Which of 12 crystals that contain arsenic has a maximum zone-centre phonon frequency without LO shift of 434 cm⁻¹, within 10 cm⁻¹? To answer this, we calculate the maximum zone-centre phonon frequency without LO shift of one candidate after another with PET-MAD-S 1.6 in UPET. Earlier calculations provide the bulk modulus for every candidate. These values are collected below.

```
candidate,bulk modulus (GPa)
AlGa2AsN4 (Pm),150
TaNbSbAs (Cm),145
In4AsN3 (P-43m),106
Hf3Ru3As2P (P-6),183
Ga3In3AsP5 (P3m1),69
Al2InAs2P (I-4m2),67
Ga2SbAsN2 (P3m1),85
AlGaInAs3 (I4mm),71
In5AsN4 (Imm2),111
In3Sb2As (Imm2),47
Al4AsP3 (Pmm2),76
Ga7Sb6As (R3m),51
```

Among crystals that contain arsenic, a higher bulk modulus has mostly gone together with a higher maximum zone-centre phonon frequency without LO shift in earlier results. We use this tendency to choose among the candidates.

The search starts at Ga3In3AsP5, whose calculated maximum zone-centre phonon frequency without LO shift is 376 cm⁻¹. The result falls short of the target. We therefore turn to Ga2SbAsN2, whose bulk modulus is higher at 85 GPa, and obtain 547 cm⁻¹. Joining the last two results by a straight line, we expect the target at a bulk modulus of roughly 74 GPa. Among the candidates left, Al4AsP3 (76 GPa) is nearest, and its result is 434 cm⁻¹. The calculation for Al4AsP3 gives 434 cm⁻¹, within the tolerance of the target, and the search is complete after three runs.